The aim is the biaxial strain in the (0001) plane that brings the density of SrGaGeH (P3m1) to 5.08 g/cm³, within 0.01 g/cm³. Calculations with WC in GPAW answer this. Runs exist for 0, +0.5, +1 and +1.5 % and for no other setting.

We start at +1 %, which gives 5.04 g/cm³. The current value is too low, and stretching a crystal usually lowers its density. Accordingly, 0 % is tried next and yields 5.11 g/cm³.

A linear estimate from the last two runs puts the target at about +0.43 %. The nearest setting available is +0.5 %, which gives 5.08 g/cm³. This meets the target within tolerance, which ends the search.